Screening crystals that contain oxygen for a target density

Question: which of 12 crystals that contain oxygen has a density of 7.28 g/cm³, within 0.20 g/cm³? The density is calculated for one candidate at a time with r2SCAN in the unnamed code. Listed below is the mean atomic mass of each candidate, known in advance.

| candidate | structure | mean atomic mass (u) |
|---|---|---|
| NaTaO3 | R-3 | 50 |
| TiNbPb2O6 | P4/mmm | 65 |
| LaSiO | R-3m | 61 |
| CaLi2SiO4 | I-42m | 18 |
| YAlO3 | R-3c | 33 |
| HfSiGe2O8 | Cmm2 | 40 |
| SrCrO3 | cubic perovskite | 38 |
| WPbO4 | I4_1/a | 76 |
| Zr3SnO8 | Immm | 43 |
| RbO | Immm | 51 |
| ZrHfCd2O6 | P4/mmm | 59 |
| RbK2Nb3O9 | P3m1 | 39 |

Among crystals that contain oxygen, a higher mean atomic mass has mostly gone with a higher density in earlier results, and the search uses this as a guide. HfSiGe2O8 was calculated first and gives 6.83 g/cm³. With the result too low, the search moves to Zr3SnO8, whose mean atomic mass is 43 u, a higher value. It yields 5.67 g/cm³. Zr3SnO8 goes against the rule of thumb, showing that mean atomic mass does not fully determine the result. Further candidates follow. Since the result falls short, ZrHfCd2O6 is chosen for its higher mean atomic mass of 59 u. Result: 7.19 g/cm³. The crystal meets the requirement, so no further candidates are checked. Total: three runs.